We want to find the biaxial strain in its plane at which CaH2O2 (single layer) has a minimum optical phonon frequency of 220 cm⁻¹, give or take 1 cm⁻¹. To do so, we run calculations with PBE in GPAW. The calculations can only be carried out at a fixed set of settings, namely -3, -1.5, 0, +1.5 and +3 %.

The first run, at 0 %, gives 234 cm⁻¹. The value is above the target, but from one run we cannot yet tell which way the setting should change. A second run at -1.5 % gives 239 cm⁻¹.

The last two points, joined by a straight line, suggest about +4.2 %. So the next run is at +3 %, the nearest setting, with a result of 220 cm⁻¹. The value now falls within the accepted range around the target, so the search is complete after three runs.

Here are the same runs again, set out in a table in the sequence in which they were done.

| strain (%) | min. optical phonon at Γ (cm⁻¹) |
|---|---|
| 0 | 234 |
| -1.5 | 239 |
| 3 | 220 |